**Finding the biaxial strain in the (001) plane that gives Al2AsP (P-4m2) the electronic permittivity I want**

Which biaxial strain in the (001) plane brings the electronic permittivity of Al2AsP (P-4m2) to 8.90, within 0.01, can be answered with PBE calculations in Quantum ESPRESSO, and that is what was done here. Only -2.4, -1.2, 0 and +1.2 % are available as settings for the runs.

The first run, at 0 %, gives 8.83. The value is below the target. With only one run there is no way to know which direction helps, so a second calculation at -2.4 % follows and yields 8.79. Reversing direction after a step the wrong way, the run at +1.2 % gives 8.89. That meets the target within the tolerance, so we can stop here.